This section searches 11 point defects in crystals that contain platinum for a crystal with a change in volume per atom of 0.469 %, to within 0.100 %. Each candidate in turn is calculated in VASP with PBE+D3(BJ).

For every candidate the distance to the site's neighbours is already known from earlier calculations. The table below collects these values.

```
candidate    crystal structure                      defect  mean distance to neighbours (Å)
Pt3Se5S                   P3m1  Cl-doped, cell of 36 atoms                           2.5885
ZrPtS4                    P3m1                    6.25% Cl                           2.6501
TiPtTe2Se2                P3m1                      25% Bi                           2.7608
Pt2TeSe2S                   Pm                      25% Bi                           2.7495
Pt5Se8S2                 P-3m1                    12.5% Sb                           2.6309
Pt3TeSe5                  P3m1  Bi-doped, cell of 36 atoms                           2.7593
TiPt2Se6                 P-3m1  As-doped, cell of 36 atoms                           2.4916
PtSn3Se2S6                  Cm  Cl-doped, cell of 24 atoms                           2.7290
ZrPtTeSe3                 P3m1   S-doped, cell of 24 atoms                           2.3963
PtSn3S8                   C2/m  Cl-doped, cell of 24 atoms                           2.7594
Zr2Pt3Se7S3               P3m1                    4.76% As                           2.4896
```

Earlier results for point defects in crystals that contain platinum show that those with a larger distance to the site's neighbours mostly have a larger change in volume per atom. This trend guides the choice of candidates.

Calculated first, Pt5Se8S2 with 12.5% Sb has a change in volume per atom of 1.546 %.

Above the target as it is, this result calls for a crystal with a smaller distance to the site's neighbours. The choice falls on As-doped TiPt2Se6, with 2.4916 Å, which gives -0.457 %.

According to a straight line through the two most recent results, the target corresponds to a distance to the site's neighbours of about 2.5560 Å. Of the crystals not yet calculated, Cl-doped Pt3Se5S, with 2.5885 Å, lies nearest, and it gives 1.128 %.

In this case the search yields no crystal that meets the requirement. According to the calculations and the rule that directed the choice of candidates, the distance to the site's neighbours sought lies between 2.4916 Å and 2.5885 Å. None of the untried crystals has a value there. The closest of the results, 1.128 %, was obtained for Cl-doped Pt3Se5S in the course of three runs.